The question considered here is which share of Ge replaced by Si brings the density of Pd2Ge (P-62m) to 10.3 g/cm³, to within 0.1 g/cm³. It is answered by calculations in GPAW with PBEsol. Runs were possible at 0, 33.3, 66.7 and 100 % only, and the discussion below is confined to these settings.

Beginning at 100 %, the first run returns 9.6 g/cm³. The value obtained at the extreme setting used first is too low. This leaves only the settings on one side to be examined, beginning with 66.7 %, for which the calculation gives 10.0 g/cm³.

The straight line defined by the last two results crosses the target at roughly 42 %. The run at 33.3 %, the nearest setting, gives 10.3 g/cm³. With this result, the target of 10.3 g/cm³ is met within the tolerance, and the search concludes after three runs.

In summary, the complete sequence of runs is set out in the following table.

| share replaced (%) | density (g/cm³) |
|---|---|
| 100 | 9.6 |
| 66.7 | 10.0 |
| 33.3 | 10.3 |